Among 10 crystals of space group P2/c, a crystal with an effective hole mass of 0.980 mₑ, within 0.060 mₑ, is sought. Each candidate is calculated in turn with PBEsol using VASP 6.6.1. For each candidate, the band gap from previous calculations is given in the table below.

```
candidate    band gap (eV)
TaNbBi2O8              2.7
AlAgMo2O8              1.6
Hf2SiGeO8              4.8
TaBi2SbO8              2.4
HfSnO4                 3.3
LiGaSeS                0.9
TaBi2AsO8              3.2
NbBiO4                 2.2
Ca2Mg4Se3S3            2.3
TaBi2PO8               3.8
```

Earlier results for crystals of space group P2/c show that a larger band gap mostly comes with a larger effective hole mass. This trend guides the choice of candidates. First, TaNbBi2O8 is calculated. Its effective hole mass is 0.687 mₑ. The result is too low. The next candidate, TaBi2AsO8, has a larger band gap (3.2 eV) and gives 0.976 mₑ. The result agrees with the target of 0.980 mₑ within the tolerance. The search ends with this crystal.